This search uses r2SCAN in VASP to calculate the ionisation energy of 15 films that contain oxygen, one at a time, until one comes to 5.90 eV within 0.20 eV. From previous calculations, the mean nearest-neighbour distance of every candidate is known. The table lists them.

```
candidate      crystal structure    film  mean nearest-neighbour distance (Å)
YAlO3(11-20)                R-3c  10.6 Å                                 1.93
HfO2(010)                 Pca2_1  15.0 Å                                 2.05
ZrSeO(100)                P4/nmm   5.5 Å                                 2.32
CsClO4(001)                F-43m   4.0 Å                                 1.76
Bi2TeO2(101)              I4/mmm   7.6 Å                                 2.34
PbO2(001)                 rutile   5.1 Å                                 2.04
MgO(001)               rock salt   6.2 Å                                 2.09
TiGeO4(010)                 Cmmm  13.0 Å                                 1.86
Sb2O3(001)                  Pccn   5.4 Å                                 1.98
LaCuSeO(100)              P4/nmm   6.0 Å                                 2.33
K2O(110)            antifluorite   9.0 Å                                 2.66
Al2O3(100)                  C2/m   5.8 Å                                 1.78
KBrO3(11-20)                 R3m   5.9 Å                                 1.88
TiO2(001)                   Pbcn   7.3 Å                                 1.86
MgZnO2(11-20)               P3m1   6.5 Å                                 1.91
```

Among films that contain oxygen, a larger mean nearest-neighbour distance has mostly gone with a lower ionisation energy in earlier results. That is used here to pick candidates. First up is Al2O3(100), which gives 7.31 eV. The result is above the target. Moving to a larger mean nearest-neighbour distance, we try Sb2O3(001) (1.98 Å), which gives 6.08 eV. That is a match, which ends the search after two runs.